For SrTi2PbO6 (P4/mmm), we look for the biaxial strain in the (001) plane that brings the strain normal to the plane to -0.85 %, to within 0.20 %, using PET-OMAD-S calculations in UPET 0.3.1. Runs can be done only at -2.4, -1.2, +1.2 and +2.4 %, and at no other settings.

The first run, at +2.4 %, gives -1.54 %.

The current value is too low. It is known that a crystal that is stretched in a plane usually gets thinner across it, so +1.2 % is the sensible next setting. It gives -0.80 %. This result is within tolerance, and the search is done.